### Finding a crystal with a target degree of spin polarisation near the Fermi level among crystals that contain tellurium

The task is to pick, from 10 crystals that contain tellurium, a crystal whose degree of spin polarisation near the Fermi level is 17 %, within 2 %. The degree of spin polarisation near the Fermi level is computed with rVV10 in the unnamed plane-wave code, one candidate after another.

Here is the mean nearest-neighbour distance for each candidate, taken from earlier calculations:

| candidate | structure | mean nearest-neighbour distance (Å) |
|---|---|---|
| Ga2Fe2Te5 | P-3m1 | 2.7124 |
| VSnTe4 | P2/m | 2.7890 |
| Re2TeS3 | P3m1 | 2.4797 |
| HfMoTe2Se2 | P2/m | 2.7057 |
| MnGeTe3 | R-3 | 2.6637 |
| MgTiSnTe4 | R3m | 2.8765 |
| TaMnTe2Se2 | P-6m2 | 2.6691 |
| VTe2 | CdI2 type | 2.7418 |
| NbFeTe2Se2 | P-6m2 | 2.6562 |
| V2TeSe2S | P3m1 | 2.5108 |

Earlier results for crystals that contain tellurium suggest that a larger mean nearest-neighbour distance usually goes with a higher degree of spin polarisation near the Fermi level, and we use that to guide the choice.

First up is Re2TeS3, and its degree of spin polarisation near the Fermi level is 10 %.

This is too low. Going to a larger mean nearest-neighbour distance leads to NbFeTe2Se2, at 2.6562 Å, which gives 13 %.

That is too low, so the next candidate should have a larger mean nearest-neighbour distance: TaMnTe2Se2, with 2.6691 Å. It gives 16 %.

So this is the one, and the search ends after three runs.